### Finding the strain along [0001] under uniaxial stress that gives ScInN2 (R-3m) a chosen volume per atom

For ScInN2 (R-3m) I look for the strain along [0001] under uniaxial stress at which the volume per atom comes to 11.55 Å³, within 0.01 Å³, using LDA calculations in CP2K. My calculations are limited to the following settings: -2.25, -1.5, -0.75 and 0 %.

I begin at -1.5 %, which gives 11.52 Å³.

The current result is too low. I use the fact that stretching a crystal usually gives it more volume, so -0.75 % is the natural next step. It gives 11.57 Å³. The target 11.55 Å³ lies between the results for -1.5 % and -0.75 %, which are neighbouring settings, but neither is close enough. The nearer of the two is -0.75 %, with 11.57 Å³. A straight line between them would reach the target at about -1.05 %.